For Cr (bcc), the task is to tune the share of Cr replaced by W until the transverse speed of sound is 4.133 km/s to within 0.070 km/s. The calculations were done with PBEsol in VASP. Keep in mind that runs are only possible at 0, 25, 50, 75 and 100 %, so the answer has to be one of those settings.

The first run, at 100 %, gives 2.842 km/s. Since the first run used an extreme setting and its value was too low, the search can only move one way from there. The next run, with 50 %, gave 3.072 km/s. Right direction, not enough distance. Going further to 25 % gives 3.368 km/s. Still not there, though the change went the right way. The next run, at 0 %, gives 4.143 km/s. That's within the tolerance, so the search is done.